Using PBE as run in VASP, calculations are performed for NbAs (I4_1md) at several values of the share of Nb replaced by Zr until its distance to the site's neighbours lies within 0.0010 Å of 2.6834 Å. For this question, the available settings are 0, 5.56, 10 and 25 %. Runs at any setting in between cannot be made.

As a starting point, a run at 0 % yields 2.6350 Å.
With the first run at an extreme setting and its value too low, all remaining choices lay on one side. Of these, 5.56 % was taken next. Its result was 2.6831 Å.
This is close enough to the target to end the search, which took two runs in total.